Question: what biaxial strain in its plane gives Sb2TeSe2 (single layer) a mean nearest-neighbour distance of 2.9211 Å, within 0.0030 Å? The runs below use PBE as implemented in CP2K 2026.2. Runs are available at -3, -1.5, 0, +1.5 and +3 % and at no other settings.

The first run, at -1.5 %, gives 2.8930 Å. Result so far: too low. It is known that stretching a crystal usually moves its atoms apart, which points to 0 %. That run gives 2.9076 Å. A straight line through the last two runs reaches the target at about +1.4 %. The nearest available setting is +1.5 %, which gives 2.9216 Å. This meets the target within the tolerance, which ends the search after three runs.